## Finding the share of Ga replaced by In that gives Ga2S3 (Cc) a chosen median optical transition energy

Using r2SCAN (shifted to the HSE03 gap) in VASP 6.6.1, I searched for the share of Ga replaced by In at which Ga2S3 (Cc) has a median optical transition energy of 6.53 eV, with a tolerance of 0.03 eV. Only a fixed set of settings was available for the calculations, namely 0, 25, 50, 75 and 100 %, so the answer has to be one of these.

At 50 %, the first calculation gives 6.69 eV.

This is too high, and one run does not show which way to go, so a second run was made at 75 %. It gives 6.55 eV.

This is close enough to 6.53 eV to meet the tolerance, and so the search ended.